Using PBEsol in Quantum ESPRESSO, we search for the biaxial strain in the (110) plane at which the volume per atom of Ba2ZrSnO6 (P4/mmm) equals 14.606 Å³, give or take 0.040 Å³. Calculations are available only at 0, +1.2, +2.4 and +3.6 %, so the answer has to be one of these settings.

We begin at 0 % and obtain 14.347 Å³. The value so far is too low. Since stretching a crystal usually gives it more volume, the next setting to try is +1.2 %, which gives 14.594 Å³. The result is therefore acceptable and no further runs are needed.